## Searching crystals of space group R-3m for a wanted formation energy

There are 12 crystals of space group R-3m to choose from. We look for one with a formation energy of -1.7488 eV/atom, within 0.0800 eV/atom. The formation energy is calculated with PET-MAD-S 1.6 in UPET 0.3.1, one candidate at a time.

For all candidates, the mean atomic mass is known in advance. It is listed below.

| candidate | mean atomic mass (u) |
|---|---|
| NaClF2 | 24.1 |
| MgBeSe2 | 47.8 |
| YSc4N5 | 33.9 |
| Ta4NbC5 | 87.7 |
| Cs2HF | 71.5 |
| CuAgSn | 96.7 |
| CsNaCl2 | 56.7 |
| NbAl | 59.9 |
| Mg6As3P | 40.2 |
| Y2CF | 52.2 |
| ScAlN2 | 25.0 |
| Nb2WMo2 | 112.3 |

The choice is guided by earlier results for crystals of space group R-3m. In those, the mean atomic mass and the formation energy mostly increase together. A higher mean atomic mass therefore points to a higher formation energy.

The first candidate is Ta4NbC5. Its formation energy comes out as -0.7263 eV/atom. This is too high. So we pick a crystal with a lower mean atomic mass: Y2CF, with 52.2 u. It gives -1.7992 eV/atom. The value agrees with -1.7488 eV/atom within the tolerance. So this crystal is the one we wanted.